At what biaxial strain in its plane does the mean nearest-neighbour distance of NiICl (single layer) come to 2.492 Å (within 0.001 Å)? To find out, we ran PBEsol calculations in VASP 6.6.1. Runs can only be done at the following settings: -1, -0.5, 0, +0.5 and +1 %.

Starting at 0 %, we get 2.498 Å.

The value so far is too high. Since stretching a crystal usually moves its atoms apart, the next setting to try is -0.5 %, and it gives 2.492 Å. This is close enough to the target of 2.492 Å, which ends the search after two runs.